**Crystals of two elements: screening by cohesive energy**

Among 16 crystals of two elements, one with a cohesive energy of 3.5 eV/atom within 0.1 eV/atom is sought. r2SCAN calculations in VASP treat one candidate at a time. The crystal structures were relaxed beforehand with AFQMC. Each candidate with its known mean atomic mass:

| candidate | mean atomic mass (u) |
|---|---|
| BeO (zinc blende) | 12.5 |
| MgS (zinc blende) | 28.2 |
| BeSe (zinc blende) | 44.0 |
| MgS (rock salt) | 28.2 |
| BAs (zinc blende) | 42.9 |
| BeS (zinc blende) | 20.5 |
| MgSe (zinc blende) | 51.6 |
| CdSe (zinc blende) | 95.7 |
| Be2C (antifluorite) | 10.0 |
| BaO (rock salt) | 76.7 |
| MgTe (rock salt) | 76.0 |
| CdF2 (fluorite) | 50.1 |
| InP (zinc blende) | 72.9 |
| CaF2 (fluorite) | 26.0 |
| BP (zinc blende) | 20.9 |
| SiC (zinc blende) | 20.0 |

Earlier results for crystals of two elements show that those with a higher mean atomic mass mostly have a lower cohesive energy. This trend guides the choice of candidates, and it applies only to crystals of two elements.

1. The search begins with MgTe, whose cohesive energy comes out at 3.0 eV/atom.
2. Below target, so a lower mean atomic mass is needed. InP, at 72.9 u, gives 3.3 eV/atom.
3. This is too low, so a crystal with a lower mean atomic mass is next: MgSe, with 51.6 u. It gives 3.6 eV/atom.

The search stops here, since this crystal meets the target. Total: three runs.